Determination of the strain along a shortest lattice vector under uniaxial stress that yields a target band gap in Ga4In2Se3S3 (single layer)

At which strain along a shortest lattice vector under uniaxial stress does the band gap of Ga4In2Se3S3 (single layer) attain 1.847 eV, within a tolerance of 0.030 eV? This question is addressed by PBEsol calculations in GPAW. The set of settings at which runs were possible comprises 0, +1.5, +3 and +6 % and no others.

At 0 %, the first result is 1.974 eV.

A result that is too high at the outermost setting leaves only one direction open. The subsequent run therefore used +1.5 %, for which the value was 1.844 eV.

This value lies within the tolerance, and the search therefore ends after two runs.